The search looks among 13 crystals of three elements for one with an effective hole mass of 0.509 mₑ, within 0.050 mₑ. Each candidate is calculated in turn with PBEsol in FLEUR.

The following table shows the minimum direct gap for each candidate, taken from earlier calculations.

```
candidate,minimum direct gap (eV)
Y2TeSe2 (I-4m2),0.619
NaAgCl2 (P4/mmm),3.272
Pb2SeS (P3m1),1.064
ScAgO2 (P6_3/mmc),2.738
Al4SbAs3 (P-43m),0.637
AlBAs2 (P-4m2),0.588
La2SeO2 (P-3m1),2.470
YAlO3 (Imma),4.351
TlBiBr4 (Cmmm),1.192
HfPdSn (half-Heusler),1.277
LaSF (P4/nmm),1.280
Li3SbO4 (I4/mmm),2.338
ScTaO4 (Cmmm),2.594
```

For crystals of three elements, earlier results link a larger minimum direct gap with a larger effective hole mass in most cases. The choice of the next candidate followed this rule.

ScTaO4 is calculated first. Its effective hole mass comes out as 2.000 mₑ. The result is too high. The next crystal, AlBAs2, has a smaller minimum direct gap of 0.588 eV. It yields 0.216 mₑ. A straight line through the two latest results points to a minimum direct gap near 0.917 eV. Pb2SeS has a minimum direct gap of 1.064 eV, the closest among those left. The result is 0.259 mₑ. This falls short of the target. HfPdSn is chosen next, since its minimum direct gap of 1.277 eV is larger. The result is 0.507 mₑ. This is the crystal that was looked for. No further crystals were checked.